## Strain normal to the plane of BaSnO3 (cubic perovskite) as a function of biaxial strain in the (110) plane

The biaxial strain in the (110) plane is sought at which the strain normal to the plane of BaSnO3 (cubic perovskite) comes to −0.700 %, to within 0.200 %. Runs use rigid-ion Morse with LAMMPS. Calculations are available only at -2.4, -1.2, +1.2 and +2.4 %.

A first calculation at −2.4 % yields 1.667 %. The current result is too high, and a crystal that is stretched in a plane usually gets thinner across it. The search therefore moves to −1.2 %. This gives 0.808 %. A linear estimate through the last two points gives about +0.9 %, so the next run is at +1.2 %. It yields −0.756 %. This value is close enough to −0.700 %, so no further runs are needed. Total: three runs.